For 13 crystals that contain germanium, the question is which one reaches a mean nearest-neighbour distance of 2.753 Å within 0.040 Å. One candidate after another is calculated with LDA, using CP2K 2026.2.

Known values of the mean atomic mass for all candidates appear in the table below.

| candidate | mean atomic mass (u) |
|---|---|
| Si5Ge8Sn6C (Pm) | 72 |
| Si7Ge5 (P3m1) | 47 |
| CoNiSi2Ge2 (R3m) | 53 |
| Ge4SnSe5 (Cm) | 80 |
| GeSb2Te3Se (Cm) | 111 |
| V3Ge (Pm-3n) | 56 |
| Ga2GeTe4 (I-4m2) | 103 |
| Si5GeN8 (I-4) | 23 |
| Si6GeSn2PbC6 (Pm) | 47 |
| SiGePb2 (Pmm2) | 129 |
| ScGeSbTe4 (R3m) | 107 |
| Si6GeSn5 (Cm) | 70 |
| Na2Ge2Br3Cl3 (P-4m2) | 54 |

Previous results show a trend within crystals that contain germanium: a higher mean atomic mass mostly goes with a larger mean nearest-neighbour distance. The search uses this to choose.

1. For the first candidate, Si6GeSn5, the mean nearest-neighbour distance comes out as 2.438 Å.
2. The value is below the target. Moving to a higher mean atomic mass, the search turns to Ga2GeTe4 (103 u), which gives 2.775 Å.

With this value inside the tolerance, the search is complete after two runs.